**A search among crystals that contain titanium for a given maximum zone-centre phonon frequency without LO shift**

The question here is which of 8 crystals that contain titanium has a maximum zone-centre phonon frequency without LO shift of 291 cm⁻¹, within 20 cm⁻¹. The maximum zone-centre phonon frequency without LO shift is calculated one candidate at a time with PBE in VASP.

Earlier calculations provide the volume per atom for every candidate, as summarised below.

```
candidate	structure	volume per atom (Å³)
ZrTiNb2O8	P-42m	10.76
LaTiAsO6	P312	12.98
MgTiO3	I4/mcm	10.64
ZrTiPb2O6	R3m	13.87
Ti3AlN	Pm-3m	14.07
TiSnO3	Imma	12.27
TiAgRuW	P4mm	16.24
ZrTiN	Pmn2_1	14.32
```

Since earlier results for crystals that contain titanium show that a larger volume per atom mostly goes with a lower maximum zone-centre phonon frequency without LO shift, the volume per atom serves as a guide in this search.

1. A first calculation, for MgTiO3, yields 860 cm⁻¹.
2. To bring the value down, we go to a larger volume per atom. The candidate TiAgRuW, at 16.24 Å³, gives 250 cm⁻¹.
3. Since the value is too low, the next candidate is ZrTiN, with a smaller volume per atom of 14.32 Å³. Its result is 560 cm⁻¹.

The search was stopped after three runs. Its rule, together with the values obtained, points to a volume per atom somewhere between 14.32 Å³ and 16.24 Å³, and no untried candidate lies there. The closest result was the one for TiAgRuW, which gave 250 cm⁻¹.